**The band gap of AgGaS2 (I-42d) as a function of biaxial strain in the (110) plane**

For AgGaS2 (I-42d) I wanted the biaxial strain in the (110) plane at which the band gap reaches 1.35 eV, within 0.01 eV. I searched for it with vdW-DF calculations in SIESTA. The geometries were relaxed with HSE06 in a separate step before I ran these calculations. Runs can be done at -1.6, -0.8, 0, +0.8 and +1.6 % and at no other setting.

At 0 %, the first run gave 1.39 eV. The result lies above the target, but one run says nothing about the direction, so I added a run at +1.6 %. That gave 1.31 eV. The last two runs put the target at about +0.80 % on a straight line. At +0.8 %, the nearest available setting, I got 1.35 eV. Since this lies within the tolerance, no further runs were needed. The search took three runs in total.